We looked for a crystal with an elastic constant C11 of 324 GPa, give or take 10 GPa, among 14 crystals of space group Fm-3m that contain oxygen. Candidates were calculated one by one with SevenNet-0 in SevenNet.

Earlier calculations give the formation energy of each candidate, listed below.

| candidate | formation energy (eV/atom) |
|---|---|
| Ca6SnO8 | −2.76 |
| BaSrHf2O6 | −3.41 |
| BaCaHf2O6 | −3.35 |
| BaSrRu2O6 | −1.76 |
| Ca2TiRuO6 | −2.42 |
| Ba2TaAlO6 | −3.03 |
| Ca6SnPbO2 | −1.62 |
| BaSrNb2O6 | −2.80 |
| Sr6SnPbO2 | −1.52 |
| BaTi2SnO6 | −2.67 |
| SrTi2SnO6 | −2.70 |
| BaSrZr2O6 | −3.24 |
| CaTi2SnO6 | −2.67 |
| BaCaZr2O6 | −3.18 |

Among crystals of space group Fm-3m that contain oxygen, a higher formation energy has mostly gone with a lower elastic constant C11 in earlier results, and the search uses that as a guide.

Starting with Ca6SnPbO2, we get 78 GPa.

Since that is too low, we pick BaSrHf2O6, whose formation energy is lower at −3.41 eV/atom. Its result is 322 GPa.

That fits, so the search stops with this crystal.